The effective hole mass of Al2GaInO6 (Cm) was to be brought to 1.04 mₑ, within 0.01 mₑ, by choosing the strain along [001] under uniaxial stress. Each run used LDA in CP2K 2026.2. Runs were possible only at 0, +0.5, +1 and +1.5 %.

Run 1 was made at 0 % and gave 0.98 mₑ. Since the opening run sat at the edge of the available settings and came out too low, only one direction was left to search. +0.5 % followed and returned 1.01 mₑ. A straight line through the last two runs reached the target at about +1.00 %. The nearest available setting, +1 %, gave 1.03 mₑ. The result fell inside the tolerance, so no further runs were made. The search took three runs.